From a set of 12 crystals of three elements, a crystal with a density of 6.1 g/cm³, within 0.2 g/cm³, is to be found by successive AM05 calculations with VASP. Known values of the mean atomic mass are given for all candidates in the following table.

| candidate | structure | mean atomic mass (u) |
|---|---|---|
| Ti3AlC | Pm-3m | 36.5 |
| La2SbO2 | I4/mmm | 86.3 |
| KNbO3 | cubic perovskite | 36.0 |
| PbTiO3 | cubic perovskite | 60.6 |
| CaPd2Ge2 | I4/mmm | 79.6 |
| PtTeSe | P3m1 | 133.9 |
| SrMn2P2 | P-3m1 | 51.9 |
| SrAlSi | P-6m2 | 47.6 |
| BaZn2As2 | I4/mmm | 83.6 |
| LaRu2P2 | I4/mmm | 80.6 |
| CeRh3B2 | P6/mmm | 78.4 |
| BaTiO3 | P4mm | 46.6 |

The choice of candidates is guided by earlier results for crystals of three elements, in which those with a higher mean atomic mass mostly show a higher density. A value of 6.4 g/cm³ is obtained for La2SbO2, the first candidate. The value exceeds the target, so a candidate with a lower mean atomic mass is chosen. For BaZn2As2 (83.6 u), 6.2 g/cm³ is obtained. With this value, the target of 6.1 g/cm³ is reached, and this crystal was taken as the answer after two runs.